The aim is to find the biaxial strain in the (100) plane at which the effective hole mass of ScAl3N4 (Cm) reaches 2.81 mₑ within 0.06 mₑ. Each run uses PBE in VASP 6.6.1. Only the settings -1, 0, +1 and +2 % are available for calculation.

At 0 %, the first run yields 2.99 mₑ. Too high a value results. A second run at -1 % is made to find the direction and gives 3.35 mₑ. The last step was in the wrong direction. Going the other way, the run at +1 % gives 2.70 mₑ. The search ends without a setting that meets the tolerance. The two neighbouring settings 0 % and +1 % bracket the target of 2.81 mₑ. Their results both lie outside the tolerance. The closest result is 2.70 mₑ, obtained with +1 %. Interpolating linearly between them gives about +0.6 %.

All runs described above are collected in the following table in chronological order.

```
strain (%)  hole mass (mₑ)
0                     2.99
-1                    3.35
1                     2.70
```